The question is at which biaxial strain in the (0001) plane the mean nearest-neighbour distance of In3SbP2 (P3m1) reaches 2.579 Å, within 0.001 Å. Calculations with LDA in SIESTA are used to answer it. Calculations could be carried out only at the following settings: -2, -1, 0, +1 and +2 %.

A first calculation was made at 0 %. It gave 2.574 Å. Given that stretching a crystal usually moves its atoms apart, a value that is too low indicates on which side the next setting should lie. Accordingly, +2 % was chosen and gave 2.586 Å. According to a linear estimate based on the last two runs, the target lies at about +0.8 %. The nearest possible setting is +1 %, and it gave 2.580 Å. The target is thus met within the tolerance, and the search concludes.

The following table lists the runs in the order of their execution.

| strain (%) | mean nearest-neighbour distance (Å) |
|---|---|
| 0 | 2.574 |
| 2 | 2.586 |
| 1 | 2.580 |